### Matching a required electron affinity among single layers

An electron affinity of 3.75 eV, within 0.06 eV, is the target for a search among 10 single layers. The calculations use r2SCAN in GPAW, one candidate after another. Relaxation of the crystal structures was done first, with r2SCAN+D3(BJ). The following table lists the band gap for every candidate, taken from earlier calculations.

```
candidate  band gap (eV)
CdH2O2              2.90
InTe                1.95
As2Te3              0.68
HfS2                1.65
AlSe                2.31
GaSe                2.59
HfSe2               0.99
Hf2TeSeS2           0.36
MnS2                0.81
BiSbTe2Se           0.93
```

For single layers, earlier results link a larger band gap to a smaller electron affinity in most cases. The choice of the next candidate follows this trend.

For the first candidate, GaSe, the electron affinity comes out as 3.48 eV.

To raise the result, a crystal with a smaller band gap is taken: AlSe (2.31 eV). Its result is 3.74 eV.

The result lies within the tolerance, so this crystal is the one sought. The search took two runs.